Using PBE in VASP, we calculate the work function of 12 films with (111) faces one at a time until one reaches 4.855 eV, within 0.050 eV. Earlier calculations give the mean nearest-neighbour distance of each candidate:

<table>
<tr><th>candidate</th><th>crystal structure</th><th>film</th><th>mean nearest-neighbour distance (Å)</th></tr>
<tr><td>Al3Ni(111)</td><td>Cu3Au type</td><td>6.7 Å</td><td>2.637</td></tr>
<tr><td>Co3Ru2(111)</td><td>–</td><td>10 Å, Ru at the surface</td><td>2.443</td></tr>
<tr><td>GaAuGe(111)</td><td>–</td><td>7 Å, Ge at the surface</td><td>2.655</td></tr>
<tr><td>TaAg3(111)</td><td>Cu3Au type</td><td>4.8 Å</td><td>2.709</td></tr>
<tr><td>In3Ag3Au2(111)</td><td>–</td><td>10 Å, In at the surface</td><td>2.928</td></tr>
<tr><td>Fe3Ni(111)</td><td>Cu3Au type</td><td>6.2 Å</td><td>2.524</td></tr>
<tr><td>ScPt3(111)</td><td>–</td><td>9 Å, Sc at the surface</td><td>2.784</td></tr>
<tr><td>TeS3(111)</td><td>Im-3m</td><td>8.0 Å</td><td>2.469</td></tr>
<tr><td>Al2Pd(111)</td><td>antifluorite</td><td>6.9 Å</td><td>2.512</td></tr>
<tr><td>Ni3Pd(111)</td><td>Cu3Au type</td><td>8.4 Å</td><td>2.525</td></tr>
<tr><td>LuGa3(111)</td><td>–</td><td>10 Å, Ga at the surface</td><td>2.910</td></tr>
<tr><td>Fe2Ni3Pt3(111)</td><td>–</td><td>8 Å, Pt at the surface</td><td>2.491</td></tr>
</table>

Among films with (111) faces, a larger mean nearest-neighbour distance mostly goes with a smaller work function, according to earlier results. This guides our next pick. For TeS3(111), our first candidate, the work function is 5.912 eV. We need a lower value, so we choose ScPt3(111), with a larger mean nearest-neighbour distance of 2.784 Å. Its result is 4.862 eV. ScPt3(111) gives 4.862 eV, which meets the target of 4.855 eV.